Calculations with PBE in VASP 6.6.1 determine the density of 9 crystals of space group R32 that contain oxygen, one at a time, until one comes to 7.173 g/cm³, within 0.100 g/cm³. The candidates and their known mean atomic masses are:

\begin{tabular}{lr}
\hline
candidate & mean atomic mass (u) \\
\hline
MgHfAl2O6 & 35.3 \\
SrHfAl2O6 & 41.6 \\
LiTaO3 & 47.2 \\
LaLu2YO6 & 67.4 \\
MgGeO3 & 29.0 \\
MgSiO3 & 20.1 \\
LiTiC2O6 & 17.5 \\
MgSnO3 & 38.2 \\
PbTiO3 & 60.6 \\
\hline
\end{tabular}

Earlier results for crystals of space group R32 that contain oxygen show that those with a higher mean atomic mass mostly have a higher density. This trend guided the choice of candidates. First, MgHfAl2O6 is calculated: 6.093 g/cm³. With the value too low, the next candidate is LiTaO3, with a higher mean atomic mass (47.2 u). It yields 6.300 g/cm³. The result falls short of the target. PbTiO3, whose mean atomic mass is higher at 60.6 u, follows and gives 7.220 g/cm³. This is the crystal sought. The search took three runs.